## Finding the biaxial strain in the (10-10) plane at which Zr3Hf2C5 (R-3m) reaches the wanted density

For Zr3Hf2C5 (R-3m), the aim is to find the biaxial strain in the (10-10) plane at which the density becomes 8.789 g/cm³, within 0.010 g/cm³. This was done with PBE, using VASP. I should say that runs are possible at -1, -0.5, 0, +0.5 and +1 % and at nothing in between.

I started at 0 %, which gave 8.921 g/cm³.
Up to now the value is too high. It is known that stretching a crystal usually lowers its density. Following that, the search moves on to +1 %, where the result is 8.790 g/cm³.
This result is close enough to 8.789 g/cm³, so no further runs are needed. The search took two runs in total.